**Determination of the biaxial strain in its plane at which Al5Ga3Te4Se4 (single layer) attains a specified minimum direct gap**

Calculations with PBE in CP2K 2026.2 are used to establish the biaxial strain in its plane that gives Al5Ga3Te4Se4 (single layer) a minimum direct gap of 1.238 eV, to within 0.020 eV. The calculations were performed on structures previously relaxed at the PBEsol level. No settings other than -1.6, -0.8, 0, +0.8 and +1.6 % are available for runs.

Starting at +1.6 %, the calculation yields 1.405 eV.

The first run was made at an extreme of the available settings, and the value obtained was too high. Only the settings on one side therefore remain, and +0.8 % is taken next. It gives 1.341 eV.

A linear estimate from the last two results places the target near -0.49 %. The closest setting available is -0.8 %, which yields 1.187 eV.

On a straight line through the last two results the target lies near -0.27 %. This is approximated by 0 %, which gives 1.268 eV.

Although the target of 1.238 eV lies between the results for the adjacent settings -0.8 % and 0 %, both results are outside the tolerance, and the search is closed without a match. The closest value, 1.268 eV, is obtained at 0 %. Interpolating linearly between the two results gives about -0.30 % for the target.